## Which biaxial strain in the (010) plane brings Cd3PbTe2Se2 (Pm) to the set density

The question is at which biaxial strain in the (010) plane the density of Cd3PbTe2Se2 (Pm) comes to 5.70 g/cm³, within 0.01 g/cm³. It is settled by SevenNet-l3i5 calculations run in SevenNet. We can run at -2.4, -1.6, -0.8 and 0 %, nothing in between.

A first calculation at 0 % yields 5.58 g/cm³.

Stretching a crystal usually lowers its density. With the current value too low, that points to −0.8 %, which gives 5.62 g/cm³.

By a straight line through the last two points, the target lies at about −2.40 %. The run at −2.4 %, the closest setting available, gives 5.71 g/cm³.

Target reached within the tolerance after three runs, so no further runs are needed.